Which of 8 crystals that contain strontium has an effective electron mass of 0.41 mₑ within 0.01 mₑ is determined by PBE calculations in Elk, one candidate at a time. Structural relaxation preceded these calculations and was done with PBEsol. From earlier calculations, the candidates have the following band gaps.

```
candidate   structure  band gap (eV)
SrS         rock salt          2.430
SrLi2PbH6      P4/mmm          0.316
SrIF         P6_3/mmc          3.734
SrF2         fluorite          7.089
Sr3SbCl3        Pm-3m          1.592
BaSrZrTiO6      F-43m          2.448
Sr3PCl3         Pm-3m          1.567
SrTe        rock salt          1.668
```

The choice is guided by earlier results for crystals that contain strontium: where the band gap is larger, the effective electron mass is mostly larger as well. The search begins with SrLi2PbH6, at 0.29 mₑ. Too low, so we move to a larger band gap: SrS, with 2.430 eV, gives 0.41 mₑ. The result meets the target of 0.41 mₑ within tolerance, and the search ends with this crystal after two runs.